**A step-by-step screen of crystals of space group P6/mmm for a wanted elastic constant C33**

Our question is which of 11 crystals of space group P6/mmm has an elastic constant C33 of 501.95 GPa, allowing a tolerance of 20.00 GPa. We calculate the elastic constant C33 with PET-MAD-S 1.6 in UPET, one candidate after another. Earlier calculations have already provided the mean nearest-neighbour distance for every candidate, as shown in the table below.

| candidate | mean nearest-neighbour distance (Å) |
|---|---|
| NbB2 | 2.0091 |
| MoO3 | 1.8973 |
| MoB2 | 1.9669 |
| Cu3W4 | 2.4982 |
| CaAl2 | 2.8572 |
| NbGa2 | 2.6395 |
| Ta | 2.7211 |
| WS2O | 2.1186 |
| NbAl2 | 2.6496 |
| Sc2Zr2Al3 | 2.8238 |
| YPb2 | 3.2289 |

To choose among the candidates, we rely on earlier results for crystals of space group P6/mmm. In those, a larger mean nearest-neighbour distance has mostly been accompanied by a lower elastic constant C33.

To get started, we calculate Ta and obtain 390.73 GPa.

The result is too low. Following our rule, we turn to Cu3W4, which has a smaller mean nearest-neighbour distance of 2.4982 Å, and obtain 489.90 GPa.

This crystal therefore meets the target of 501.95 GPa within the tolerance, and the search stops after two runs.